The question is which of 16 crystals that contain praseodymium has a volume per atom of 20.19 Å³, within 0.60 Å³. I calculated candidates one at a time using PBE in VASP 6.6.1.

The candidates, with their known mean atomic mass:

| candidate | mean atomic mass (u) |
|---|---|
| PrTbFe2Si4 (Immm) | 65.48 |
| Pr2CrGa2 (C2/m) | 94.65 |
| PrZn2Co2 (Cmcm) | 77.91 |
| Pr2Ni17Si9 (Fmmm) | 54.73 |
| PrTb2Ni3 (Pnma) | 105.81 |
| PrMn2C2 (Fddd) | 54.96 |
| Pr2FeSiGe5 (C2/m) | 80.99 |
| RbPrMnS4 (P2_1/c) | 58.51 |
| Pr7V4C9 (C2/m) | 64.91 |
| Pr3Mn7C2 (P-3m1) | 69.28 |
| Pr3Tm2Fe2 (C2/c) | 124.61 |
| Pr2MnGe2 (P4/mbm) | 96.40 |
| Pr3Cd2Co6 (Im-3m) | 91.01 |
| PrIO (P4/nmm) | 94.60 |
| PrNi2Sb2 (I4/mmm) | 100.36 |
| Pr4Fe3Sb8 (I-42m) | 113.68 |

For crystals that contain praseodymium, earlier results point to a pattern: a higher mean atomic mass usually comes with a larger volume per atom. That is what I went by here. The search starts at Pr2Ni17Si9, whose volume per atom is 12.56 Å³. Since the result is below the target, I picked Pr3Cd2Co6, with a higher mean atomic mass of 91.01 u. Its result is 18.43 Å³. The linear estimate from the last two points gives a mean atomic mass of about 101.89 u. Of the remaining crystals, PrNi2Sb2 comes closest at 100.36 u, with 20.61 Å³. This is the crystal I was looking for, so the search ends here.